Effective electron mass across crystals that contain phosphorus and the search for a target value

Using r2SCAN in VASP, the effective electron mass of 16 crystals that contain phosphorus is calculated one at a time until one comes to 0.10 mₑ, within 0.01 mₑ. Here is the minimum direct gap of each candidate, as known from earlier calculations:

\begin{tabular}{lrr}
\hline
candidate & structure & minimum direct gap (eV) \\
\hline
Bi4PIO4 & C2/m & 0.74 \\
KMg4As2P & P4/mmm & 1.74 \\
Al4Cu2AsPSe4 & C222 & 1.23 \\
NiP2 & C2/c & 0.60 \\
AlGa3As3P & Amm2 & 1.38 \\
Al2Ga2InP5 & R3m & 1.62 \\
BeCdSi2P4 & I-4 & 1.70 \\
CaMg2AsP & P3m1 & 2.69 \\
Zn3P2 & P4\_2/nmc & 0.70 \\
Al5B2P7 & R3m & 1.49 \\
ZrP2S6 & Fdd2 & 2.44 \\
Ga4SbAsP2 & I-42m & 0.97 \\
ScAl2B5P8 & Cm & 0.62 \\
In2BP3 & Imm2 & 0.86 \\
Sr6BiPN2 & Fm-3m & 0.70 \\
AlGa4P5 & R3m & 2.19 \\
\hline
\end{tabular}

What helps here is that, for crystals that contain phosphorus, earlier results show a larger minimum direct gap mostly going with a larger effective electron mass. I picked candidates on that basis.

Starting with AlGa4P5, the result was 0.35 mₑ. Since the result is above the target, I moved to a smaller minimum direct gap and took KMg4As2P (1.74 eV), which gave 0.40 mₑ. With KMg4As2P, the result went the wrong way, which shows that the minimum direct gap doesn't decide everything. I continued the search. Since the result is above the target, I moved to a smaller minimum direct gap and took Al4Cu2AsPSe4 (1.23 eV), which gave 0.27 mₑ. The value is too high, so the next choice was Ga4SbAsP2, whose minimum direct gap is smaller at 0.97 eV. It came out at 0.10 mₑ. That matches the target of 0.10 mₑ within the tolerance, so this is the crystal I was looking for. It took four runs to find it.